The goal is a crystal with an effective electron mass of 0.05 mₑ, within 0.01 mₑ. The candidates are 13 crystals that contain zinc. We compute them one after another with r2SCAN+D4 in the unnamed plane-wave code. The table gives the minimum direct gap of the candidates, taken from earlier calculations.

| candidate | minimum direct gap (eV) |
|---|---|
| Zn2GaNO2 (Cmc2_1) | 1.60 |
| MgZn4O5 (C2/m) | 2.46 |
| SrZn2O3 (Immm) | 2.57 |
| MgZnCd2S4 (Pm) | 2.25 |
| Ca2ZnO3 (P-3m1) | 4.02 |
| Zn2Cd2SeS3 (R3m) | 1.65 |
| Mg3Zn2CdSe3S3 (P31m) | 2.41 |
| Zn2GaPN4 (I-4) | 3.46 |
| ZnHgSe2 (Pna2_1) | 0.54 |
| Zn2GaIn3O8 (R-3m) | 2.13 |
| Zn5SeS4 (R3m) | 2.20 |
| Mg5ZnSe6 (R3) | 3.08 |
| ZnIn2O4 (spinel) | 1.97 |

The choice of candidates follows a trend in earlier results for crystals that contain zinc. There, a larger minimum direct gap mostly comes with a larger effective electron mass. Our first candidate, Mg3Zn2CdSe3S3, yields 0.18 mₑ. This exceeds the target. The next candidate has a smaller minimum direct gap. We choose Zn2GaNO2, with 1.60 eV, which yields 0.19 mₑ. Zn2GaNO2 departs from the expected trend. Its result lies further from the target. Other factors besides the minimum direct gap must matter. Since the value is above the target, we try ZnHgSe2, with a smaller minimum direct gap of 0.54 eV. This gives 0.05 mₑ. The search is complete after three runs, as this crystal meets the target within the tolerance.